**Candidates for a given change in volume per atom among point defects in crystals that contain molybdenum**

It is to be found which of 15 point defects in crystals that contain molybdenum reaches a change in volume per atom of −1.1 % to within 0.1 %. For this, GFN1-xTB calculations in tblite 0.8.0 are run on one candidate at a time.

Below, the candidates are listed together with their distance to the site's neighbours, known from earlier calculations.

| candidate | crystal structure | defect | mean distance to neighbours (Å) |
|---|---|---|---|
| ReMo3S8 | Pmm2 | 6.25% Cl | 2.8501 |
| InMo6Se8 | R-3 | B-doped, cell of 30 atoms | 2.2528 |
| WMoSe3S | P3m1 | Sb-doped, cell of 36 atoms | 2.6655 |
| Mo6SnS8 | R-3 | Cl-doped, cell of 30 atoms | 2.6631 |
| NbMo3Se8 | Pmm2 | Te-doped, cell of 24 atoms | 2.7458 |
| NbWMo2S8 | Pmm2 | Se-doped, cell of 24 atoms | 2.5375 |
| NbMo3Se4S4 | P3m1 | As-doped, cell of 36 atoms | 2.6099 |
| WMoSeS3 | P3m1 | 4.17% P | 2.4463 |
| Mo2SeS3 | P3m1 | Cl-doped, cell of 24 atoms | 2.9127 |
| WMoSe2S2 | P3m1 | P-doped, −1.5% biaxial strain in the (0001) plane, cell of 24 atoms | 2.5197 |
| W2MoS6 | Cm | Nb-doped, cell of 36 atoms | 2.4273 |
| TiMoSe2S2 | P-6m2 | Sc-doped, cell of 24 atoms | 2.4613 |
| WMoS4 | P-6m2 | V-doped, −1% biaxial strain in the (0001) plane, cell of 24 atoms | 2.3357 |
| W2Mo2SeS7 | Cm | V-doped, cell of 24 atoms | 2.3948 |
| WMo3Se6S2 | Cm | Cr-doped, cell of 24 atoms | 2.4185 |

For point defects in crystals that contain molybdenum, it is known from earlier results that a larger distance to the site's neighbours mostly goes with a larger change in volume per atom. Candidates are chosen with this in mind.

A first calculation was made for Nb-doped W2MoS6, giving −0.8 %.

The last result lies above the target, which points to a crystal with a smaller distance to the site's neighbours. V-doped W2Mo2SeS7, at 2.3948 Å, produces −1.2 %.

This crystal is therefore taken to be the one sought, and the search is concluded after two runs.